The question is which of 10 crystals that contain germanium has an effective hole mass of 1.759 mₑ, to within 0.080 mₑ. The effective hole mass is calculated for one candidate at a time with VASP 6.6.1 at the mBJ level. Before these calculations, the structures were relaxed using r2SCAN. Previous calculations provide the band gap for all of the candidates. These values are given below.

| candidate | band gap (eV) |
|---|---|
| ZrGe2O6 (Immm) | 2.29 |
| Mg3Si2Ge2SnN8 (P1) | 2.55 |
| Mg2GeSnAs3P (P1) | 1.65 |
| Si7GeC8 (F-43m) | 2.36 |
| Hf2GeSnO8 (Cmmm) | 3.71 |
| RbGeI3 (R3m) | 1.14 |
| Cd2SiGeO6 (P2_1/c) | 3.60 |
| Mg2GeSnO6 (R3) | 5.12 |
| Ge3PbO8 (C2/m) | 1.90 |
| SiGe5 (Imm2) | 1.03 |

In earlier results for crystals that contain germanium, the band gaps and effective hole masses have mostly risen together, a larger band gap usually meaning a larger effective hole mass. The selection follows this pattern.

First in line is RbGeI3, with a calculated effective hole mass of 0.164 mₑ. The next candidate, Cd2SiGeO6, has a larger band gap, namely 3.60 eV, since the last result was too low. Its value is 1.716 mₑ. After two runs, Cd2SiGeO6 is found to meet the target of 1.759 mₑ, with 1.716 mₑ.